### Which of the crystals that contain oxygen has the wanted band gap

We seek, among 13 crystals that contain oxygen, a crystal with a band gap of 1.244 eV. A deviation of 0.200 eV is accepted. Each candidate is calculated separately with MS2, using GPAW 26.7.0. The geometries were not relaxed with the same method. They had been relaxed with PBEsol in advance. Each candidate is listed with its mean atomic mass, which is known beforehand.

| candidate | structure | mean atomic mass (u) |
|---|---|---|
| Sr2NiTeO6 | I4/m | 46 |
| HfSiO4 | F-43m | 45 |
| SiO2 | P6_222 | 20 |
| AlGaB2O6 | R-3 | 21 |
| TiPbSO2 | P4mm | 64 |
| TiPbTeO2 | P4mm | 83 |
| AlGaIn2O6 | P-6m2 | 42 |
| WMoO6 | P4mm | 47 |
| TiGeSn2O8 | P-1 | 40 |
| KLi2CuO2 | I4mm | 25 |
| NaLiB2O4 | Pc | 14 |
| Ti2O | CdI2 type | 37 |
| Si2GeSnO8 | Pmmm | 31 |

We draw on earlier results for crystals that contain oxygen. In these, a higher mean atomic mass usually comes with a smaller band gap. The search is guided accordingly.

First, SiO2 is calculated. Its band gap is 6.017 eV. This is too high. The next candidate should have a higher mean atomic mass. We take WMoO6, with a mean atomic mass of 47 u. It gives 0.327 eV. A straight line through the two latest results suggests a mean atomic mass of about 43 u. Since AlGaIn2O6 lies nearest, at 42 u, it is calculated next. The value is 2.054 eV. On a linear estimate, the target corresponds to a mean atomic mass of about 44 u. The nearest remaining candidate is HfSiO4, with a mean atomic mass of 45 u. It yields 5.154 eV. This result for HfSiO4 runs against the rule of thumb. Other factors besides the mean atomic mass play a part. The search proceeds. To lower the result, we chose Sr2NiTeO6, whose mean atomic mass is higher (46 u). This gives 1.360 eV. This is the crystal we were looking for.